To see where the volume per atom of Mn3Ge (P6_3/mmc) comes to 11.59 Å³ within 0.01 Å³, I varied the strain along [1-100] under uniaxial stress and calculated each case with PBEsol in Quantum ESPRESSO 7.5. I can't choose the setting freely. The runs can be done at 0, +0.8, +1.6 and +2.4 % and at no other values.

My first run, at 0 %, gave 11.50 Å³. The value so far was too low. Since stretching a crystal usually gives it more volume, I knew which side to go to, and the next run at +1.6 % gave 11.56 Å³. The last two runs, joined by a straight line, point to about +2.40 %. I went with +2.4 %, the closest I could do, which gave 11.59 Å³. Close enough to the target, so I stopped here.